Goal: find the strain along a shortest lattice vector under uniaxial stress at which the mean nearest-neighbour distance of VSnSe4 (single layer) reaches 2.5199 Å, within 0.0006 Å. Calculations with PBEsol in VASP 6.6.1 are used to answer this. Available settings for the runs: -2, -1, 0, +1 and +2 %, and no others.

At 0 %, the first calculation returns 2.5170 Å. Result too low at this point. It is known that stretching a crystal usually moves its atoms apart. Following that, +2 % was tried and gave 2.5227 Å. Drawing a straight line through the two latest results puts the target at about +1.0 %, so +1 % is used as the nearest available setting. Result: 2.5200 Å. Close enough to 2.5199 Å. Done after three runs.